The goal is a change in volume per atom of -7.79 % for SiGe2C (P3m1), with a tolerance of 0.40 %, and the setting we vary is the pressure. Each run is an r2SCAN calculation in GPAW. We can only run the calculation at a fixed set of settings, namely 4, 8, 12 and 16 GPa.

At 4 GPa, the first calculation comes out at -4.11 %. So the opening run was at the edge of the range, and it gave too high a value. There is no room to go further out, which means every remaining candidate is on one side. We take 8 GPa next and get -7.52 %. This is close enough to the target of -7.79 %, and we can stop.